Finding the right strain along [010] under uniaxial stress for a chosen band gap in AlGa2As3 (Imm2)

At which strain along [010] under uniaxial stress does the band gap of AlGa2As3 (Imm2) reach 0.80 eV, within 0.01 eV? Calculations with PBEsol in GPAW can answer this. Runs were possible at a fixed set of settings only. These were 0, +1, +2 and +3 %.

The first run is at 0 %. It gives 0.86 eV. The search began at an extreme setting. The result came out too high. Only settings on one side can bring it down, so +2 % is next. The new value is 0.74 eV. Draw a straight line through the last two points. It reaches the target near +1.0 %. At +1 %, the nearest option, the result is 0.80 eV. The value is within the tolerance. No further runs are needed.